### Strain along [11-20] under uniaxial stress and the mean nearest-neighbour distance of GaIn3Se4 (P3m1)

rev-vdW-DF2 calculations in VASP 6.6.1 locate the strain along [11-20] under uniaxial stress that gives GaIn3Se4 (P3m1) a mean nearest-neighbour distance of 2.6238 Å, within 0.0006 Å. The setup permits calculations at -2.4, -1.6, -0.8 and 0 % and at no other settings.

The search begins at 0 %, which gives 2.6277 Å.

The current result is too high, and stretching a crystal usually moves its atoms apart. The search therefore tries -1.6 % next and obtains 2.6199 Å.

The linear estimate from the last two runs puts the target near -0.80 %. We run the closest setting, -0.8 %, and get 2.6237 Å.

The result lies within the tolerance, which ends the search after three runs.